### A target bulk modulus among crystals that contain oxygen

This section seeks, among 8 crystals that contain oxygen, one whose bulk modulus is 155.52 GPa within 2.00 GPa. Each candidate is calculated in turn with MACE-MPA-0 in MACE.

Listed in the following table is the formation energy of each candidate, as obtained in earlier calculations.

\begin{tabular}{lr}
\hline
candidate & formation energy (eV/atom) \\
\hline
BaTaPO2 (P4/mmm) & -2.10 \\
Ba2ZrTiO6 (Fm-3m) & -3.30 \\
SrHfAl2O6 (P-3m1) & -3.12 \\
Mg3ZnO4 (Cmmm) & -2.49 \\
Zr4Te3SO4 (R3) & -2.16 \\
Ba3HfSn2O9 (Cmmm) & -2.73 \\
Cd4SiSnO8 (I-4) & -1.64 \\
ZnCdSi2O6 (R3) & -2.19 \\
\hline
\end{tabular}

Within crystals that contain oxygen, earlier results show that the bulk modulus is mostly lower where the formation energy is higher. This tendency guides the selection.

1. A first calculation for SrHfAl2O6 yields 149.78 GPa.
2. The result is too low, so the next candidate should have a lower formation energy: Ba2ZrTiO6, at -3.30 eV/atom, which gives 154.28 GPa.

With this result inside the tolerance, the search among crystals ends after two runs.